## Effective hole mass across crystals that contain tellurium: looking for a match

I want to find which of 10 crystals that contain tellurium has an effective hole mass of 0.36 mₑ, within 0.06 mₑ. I calculate the effective hole mass for one candidate at a time with PBEsol in the unnamed plane-wave code. From earlier calculations I already have the minimum direct gap of each candidate:

```
candidate    structure  minimum direct gap (eV)
MgTeH2O5          C2/c                     2.46
Zn3HgTe4        P6_3mc                     0.66
NaAlTe2          I-42d                     2.15
ZnTe               R3m                     1.25
NaSbTe2           P3m1                     0.44
Mg2Cd2Te3Se         C2                     1.37
Zn2Cd3Te5          R3m                     0.69
GaInHgTe4          I-4                     0.62
Cs5AgTe3         P-62m                     1.24
Zn6TeS5             C2                     1.61
```

Earlier results for crystals that contain tellurium show that those with a larger minimum direct gap mostly have a larger effective hole mass. I use this to choose the next candidate. Candidate 1 is NaAlTe2. Result: 0.44 mₑ. Above target. Next candidate: Zn6TeS5, minimum direct gap 1.61 eV, which is smaller. It gives 0.34 mₑ. Close enough to 0.36 mₑ. This is the one.